Tuning the density of ZrHfNbN3 (I4mm) by biaxial strain in the (110) plane

Which biaxial strain in the (110) plane gives ZrHfNbN3 (I4mm) a density of 9.585 g/cm³, within 0.030 g/cm³? Runs with r2SCAN in VASP 6.6.1 settle it. You can run the calculation at -2, -1, 0, +1 and +2 %, but at no other setting.

We start at 0 % and obtain 9.752 g/cm³.

The current result is too high. Because stretching a crystal usually lowers its density, the step goes to +2 %. It gives 9.444 g/cm³.

A linear estimate based on the last two runs gives about +1.1 %. The closest setting available is +1 %, with 9.597 g/cm³.

The result is close enough to 9.585 g/cm³, and the search ends here.